### Matching a target volume per atom within crystals that contain titanium

Question: which of the 13 crystals that contain titanium reaches a volume per atom of 14.6 Å³, within 0.2 Å³? It is answered by calculating one candidate at a time with AM05 in VASP.

Each candidate's mean atomic mass is listed here:

| candidate | mean atomic mass (u) |
|---|---|
| TiSnPb2O6 (P4/mmm) | 68 |
| Hf3TiB4 (Cmmm) | 78 |
| Ti2TaGe6 (C222) | 79 |
| TiSnPb2S6 (Amm2) | 77 |
| TiTaO4 (P-42_1m) | 49 |
| TiFe (CsCl type) | 52 |
| Ti2TaSiC2 (P-6m2) | 55 |
| Hf4TiSiGeSnO16 (Pmmm) | 52 |
| Ba2TiSnO6 (Fm-3m) | 54 |
| TiPdGe (half-Heusler) | 76 |
| Mg2ZrTiO6 (P4/mmm) | 28 |
| TiTaSn2O6 (P4/mmm) | 56 |
| ZrTiN2 (P-6m2) | 42 |

Since earlier results for crystals that contain titanium mostly pair a higher mean atomic mass with a larger volume per atom, this trend directs the search.

For TiTaO4, the first candidate, the calculation gives 11.2 Å³. Since the value is too low, the search moves to a higher mean atomic mass. The choice is TiSnPb2O6 (68 u), which gives 12.8 Å³. To bring the value up, TiSnPb2S6 is taken next, since its mean atomic mass is higher (77 u). The result is 28.3 Å³. Next comes TiPdGe, whose mean atomic mass of 76 u is nearest to 69 u, where a straight line through the last two results reaches the target. It gives 16.9 Å³. Answer: none of the remaining candidates. To reach the target of 14.6 Å³, the wanted crystal would need a mean atomic mass from 68 u to 76 u, judging by the results so far and the rule used in the search. No untried candidate lies in that range. The nearest result came from TiSnPb2O6, at 12.8 Å³.